Starting from 11 crystals of space group P-6 that contain germanium, candidates were calculated one by one with PBEsol in the unnamed code to find one with a lattice parameter c of 3.82 Å, within 0.04 Å. The mean atomic mass was available for all candidates before the search and is shown in the following table.

| candidate | mean atomic mass (u) |
|---|---|
| Ge3Sn3P2N6 | 51.43 |
| Ge3Sn3P5N3 | 55.07 |
| Ni6SiGe2 | 58.39 |
| Hf3Co3SiGe2 | 98.40 |
| Ge3Sn3P7N | 57.49 |
| Pd6Si2Ge | 85.26 |
| Ni6Si2Ge | 53.44 |
| Fe6SiGeB | 49.62 |
| Ti3Ni3SiGe2 | 54.78 |
| Pt6Si2Ge | 144.36 |
| Pd6SiGe2 | 90.21 |

Candidates were chosen using a trend seen in earlier results for crystals of space group P-6 that contain germanium, where a higher mean atomic mass mostly came with a larger lattice parameter c.

The first calculation, for Pd6SiGe2, gave a lattice parameter c of 3.46 Å. Since the value was too low, Hf3Co3SiGe2 was calculated next, as its mean atomic mass of 98.40 u was higher. The result was 3.83 Å. This crystal satisfied the target within the tolerance, and no further candidates were checked.